One candidate at a time, HSE06@PBE calculations in GPAW give the band gap of 10 crystals of three elements, until one reaches 5.421 eV within 0.200 eV. The underlying structures come from a prior relaxation with PBEsol.

Known values of the mean atomic mass for the candidates:

```
candidate                  mean atomic mass (u)
SiGe3C4 (P-43m)                            36.8
MgSnO3 (cubic perovskite)                  38.2
Li6MgBr8 (Fm-3m)                           47.0
KNa2N9 (C2/m)                              17.6
RbLuO2 (R-3m)                              73.1
LiGaO2 (P4/mmm)                            27.2
Ga3InN4 (Pm)                               47.5
Zn3CdTe4 (P-43m)                          102.4
Al3Ga2Sb5 (C2)                             82.9
KNa2Sb (Heusler)                           51.7
```

The choice is guided by earlier results for crystals of three elements: where the mean atomic mass is higher, the band gap is mostly smaller.

1. Ga3InN4 comes first and gives 2.134 eV.
2. This is too low, so a crystal with a lower mean atomic mass is next: KNa2N9, at 17.6 u. It gives 5.398 eV.

The result is within tolerance, and the search ends with this crystal after two runs.